Using HSE06 in PySCF, we search for the strain along [001] under uniaxial stress at which the minimum direct gap of GaAlN2 (P-4m2) equals 4.149 eV to within 0.009 eV. Before these calculations were made, the crystal structures had been relaxed with a different method, PBEsol. The calculations, however, can be carried out only at -3, -2, -1 and 0 %, so any answer has to come from among these settings.

At 0 %, the first calculation gives a value of 4.130 eV. The first run was made at one end of the range of settings, and its value came out too low. Only settings on one side of it are left to try, so we turn next to -2 %, which gives 4.212 eV. The target now lies between the results at -2 % and 0 %, so we try -1 %, which lies between them. It gives 4.173 eV. The neighbouring settings -1 % and 0 % give results on either side of the target of 4.149 eV, yet neither falls within the tolerance. The closer of the two is 0 %, with 4.130 eV, and a straight line between the two results would reach the target at about -0.4 %.

For reference, the runs discussed above are gathered in the following table in the order in which they were made.

| strain (%) | minimum direct gap (eV) |
|---|---|
| 0 | 4.130 |
| -2 | 4.212 |
| -1 | 4.173 |